### Adjusting biaxial strain in the (0001) plane to reach a chosen in-plane stress in MgGeN2 (R3m)

The question is at which biaxial strain in the (0001) plane the in-plane stress of MgGeN2 (R3m) comes to 5.60 GPa, within 0.60 GPa. The runs use PBE in Quantum ESPRESSO. Calculations can be done at -2, -1, +1 and +2 % and at no other setting.

The search starts at -1 %. The result is -3.23 GPa. Result so far: too low. From physics, more stretching needs more tensile stress. The search therefore continues with +1 %, which gives 2.93 GPa.

A straight line through the last two runs reaches the target at about +1.9 %. The nearest available setting is +2 %. It gives 5.60 GPa. This matches 5.60 GPa within the tolerance. The search stops after three runs.

The table gives every run in sequence.

```
strain (%)  in-plane stress (GPa)
-1                          -3.23
1                            2.93
2                            5.60
```